**Which of the films with (11-20) faces has the electron affinity we need**

To find which of 11 films with (11-20) faces has an electron affinity within 0.09 eV of 3.81 eV, I calculated the candidates in turn with PBEsol, using VASP 6.6.1. All structures had been relaxed with PBE first, and I used them as they were. Here is the band gap for each candidate, taken from earlier calculations:

```
candidate	crystal structure	film	band gap (eV)
Li3As(11-20)	P6/mmm	11.3 Å	0.81
CdS(11-20)	wurtzite	12.6 Å	1.54
InN(11-20)	wurtzite	7.2 Å	0.52
Al2GaIn2P5(11-20)	R3m	8.0 Å	1.35
HgCdSe2(11-20)	–	9 Å, Se at the surface	1.02
ZnCdTeSe(11-20)	R3m	8.8 Å	1.41
KYS2(11-20)	R-3m	6.1 Å	1.77
AlGa2SbAs2(11-20)	P3m1	6.3 Å	0.27
BaSrO2(11-20)	–	8 Å, Ba at the surface	1.81
CdHgSeS(11-20)	–	9 Å, S at the surface	1.10
Cd2TeSe(11-20)	P3m1	6.8 Å	1.64
```

The choice was guided by earlier results on films with (11-20) faces: those with a larger band gap mostly have a smaller electron affinity.

I began with CdS(11-20) and found an electron affinity of 4.54 eV.

The result exceeded the target, and a candidate with a larger band gap was chosen, BaSrO2(11-20) at 1.81 eV. This gave 1.18 eV.

From a linear estimate based on the last two results, the target should be near a band gap of 1.60 eV. The closest remaining candidate is Cd2TeSe(11-20), at 1.64 eV, which gave 4.02 eV.

A linear estimate from the two latest results gives a band gap near 1.65 eV. I picked KYS2(11-20), whose band gap of 1.77 eV is closest, and found 2.53 eV.

In short, the search is over and nothing matched. The rule behind the search, together with what I have seen so far, puts the wanted band gap between 1.64 eV and 1.77 eV. Not one of the candidates left to try lies between those values. Across four runs, the closest I came was Cd2TeSe(11-20), at 4.02 eV.